## Determination of the pressure at which Nb2WS6 (P-6m2) attains a specified density

The density of Nb2WS6 (P-6m2) is to be brought to 5.60 g/cm³, within 0.01 g/cm³, by adjusting the pressure. Each run is an r2SCAN+D3(BJ) calculation in GPAW 26.7.0. Calculations are available at the following settings only: 0, 0.5, 1, 1.5 and 2 GPa.

The search begins at 0.5 GPa, which gives 5.44 g/cm³. It is known that pressure raises the density. With the current value too low, the appropriate next setting is therefore 1.5 GPa, giving 5.55 g/cm³. Linear estimation from the last two runs suggests 1.95 GPa. Taking the nearest available setting, 2 GPa, one obtains 5.60 g/cm³. That result lies within the tolerance, and the search is complete.